The question considered here is at which biaxial strain in the (0001) plane the effective electron mass of B2PN (P3m1) reaches 0.98 mₑ, to within 0.02 mₑ. It is answered by calculations with GFN1-xTB in tblite 0.8.0. It should be understood that results can be obtained solely at -1.5, -0.75, 0, +0.75 and +1.5 %.

At 0 %, the starting point, the result is 0.74 mₑ. The value falls short of the target. One run alone does not indicate the direction of change, so a further run follows at -0.75 %, giving 0.83 mₑ. A straight line through the last two runs reaches the target at about -2.00 %. The nearest available setting is -1.5 %, which gives 0.98 mₑ. This result agrees with the target of 0.98 mₑ within the tolerance, and the search ends after three runs.

A complete list of the runs, arranged in the order in which they were made, is given below.

| strain (%) | electron mass (mₑ) |
|---|---|
| 0 | 0.74 |
| -0.75 | 0.83 |
| -1.5 | 0.98 |